The task is to find, among 14 crystals of space group R3m that contain antimony, one with an elastic constant C33 of 72.33 GPa, to within 6.00 GPa. Each candidate is calculated separately with PET-OMat-S in UPET 0.3.1.

The following table collects the volume per atom of the candidates from earlier calculations.

```
candidate    volume per atom (Å³)
AlSbP2                      26.53
Al2In2SbAs3                 27.96
ZnAlSbTe                    29.90
In2B2SbAsN2                 16.47
ZnAlSbS                     25.43
InNi2BiSb2                  22.15
Al2GaBSbAs5                 23.38
AlGa4Sb2As3                 26.34
Al4Sb2PN                    22.10
B7Sb2As2P3                  14.25
Ga3In4Sb7                   33.77
ZnAlSbSe                    27.10
In5Sb4P                     34.47
In5Bi2Sb3                   38.04
```

Within crystals of space group R3m that contain antimony, the elastic constant C33 has mostly been lower where the volume per atom is larger, according to earlier results. This rule, limited to crystals of space group R3m that contain antimony, steers the choice of candidates.

For AlSbP2, the first candidate, the calculated elastic constant C33 is 31.29 GPa. Because this is too low, we try InNi2BiSb2, which has a smaller volume per atom (22.15 Å³), and obtain 70.57 GPa. This crystal is the one that was looked for, so the search ends here.